# Matching a target longitudinal speed of sound among crystals of space group C2/m

Among 11 crystals of space group C2/m, which one reaches a longitudinal speed of sound of 4.03 km/s, within 0.20 km/s? Calculations with PET-OMat-S in UPET 0.3.1 go through them one at a time.

Here is the mean atomic mass of every candidate, which is known beforehand.

```
candidate   mean atomic mass (u)
HfTa4NbC4                 104.32
TaMo3N2                    82.80
ZrTi2MoC4                  41.37
ZrTi2N3                    38.16
ZrWSn2Se8                  95.35
Sc2AlN3                    26.49
Pb7TeSe6                  146.56
Na2In3AgS6                 57.56
Fe5CoNi4                   57.29
Fe2Ni4Pt3                 103.52
Sc3Ga2N5                   34.43
```

Among crystals of space group C2/m, a higher mean atomic mass has mostly gone with a lower longitudinal speed of sound in earlier results. That is used here to pick candidates.

1. For the first candidate, ZrTi2N3, the calculated longitudinal speed of sound is 8.42 km/s.
2. Above target. Next is Fe2Ni4Pt3, chosen for its higher mean atomic mass (103.52 u), and it gives 4.15 km/s.

This crystal meets the target, so the search is done.